## Biaxial strain in the (001) plane as a handle on the density of Ta2O5 (C2/c)

What we want is the biaxial strain in the (001) plane at which Ta2O5 (C2/c) has a density of 8.86 g/cm³, give or take 0.01 g/cm³. To find it, we run r2SCAN calculations in the unnamed code. Before guessing, remember that the setting can only be -1.5, -1, -0.5 and 0 %, because those are the runs we are able to do.

The first run, at -1.5 %, gives 8.92 g/cm³. Here is the reasoning. The value is too high, and stretching a crystal usually lowers its density. Following that, we pick -0.5 % and get 8.81 g/cm³. A linear estimate from the last two runs points to about -0.95 %. Taking the nearest available setting, -1 %, we get 8.86 g/cm³. So we are within the tolerance of the target and can stop here.